For Ca3LiMgB3N6 (R-3m), we look for the biaxial strain in the (0001) plane at which the static permittivity comes to 23.61, allowing 0.40 either way. We use r2SCAN in the unnamed code for each calculation. We can only run the calculations at the following settings: 0, +1.2, +2.4 and +3.6 %. Values in between are not available.

The calculation at 0 % comes first and gives 15.22.

Here is what we know so far: the first run used the end of the range, and its value is too low. The remaining settings all lie on one side of it. Trying +2.4 % next, we get 19.15.

Good direction, but not enough. We try +3.6 %, further on, which gives 23.86.

Good, that lies within the tolerance of the target value. The search ends here.